Here the task is to find, among 12 crystals that contain cobalt, a crystal whose density of states near the Fermi level is 0.280 states/eV per atom, with a tolerance of 0.020 states/eV per atom. Each candidate is calculated separately with MS2, running VASP. The geometries used here come from an earlier relaxation with r2SCAN, which is a different method. What I have to start with is the mean atomic mass of each candidate, listed below.

```
candidate,structure,mean atomic mass (u)
CoNi2Si6,I4/mmm,38
LaCoGe2,Cmcm,86
SrCo2As2,I4/mmm,71
Ti2FeCoSb2,R3m,76
BaCo2As2,I4/mmm,81
LaCoPb2,Cmcm,153
CoNi2PtSi4,Pm,60
CoAu3Sn4,P2/m,141
CoPdO2,R-3m,49
VCoO4,Cmmm,29
TiCoGe,P-62m,60
RbCo2As2,I4/mmm,71
```

Among crystals that contain cobalt, a higher mean atomic mass has mostly gone with a higher density of states near the Fermi level in earlier results, so I let that steer the search. To begin, I calculate LaCoGe2 and obtain a density of states near the Fermi level of 0.529 states/eV per atom. That is too high, so I turn to a crystal with a lower mean atomic mass: VCoO4, at 29 u. It gives 0.278 states/eV per atom. This is near enough to 0.280 states/eV per atom, and I take this crystal as the one sought.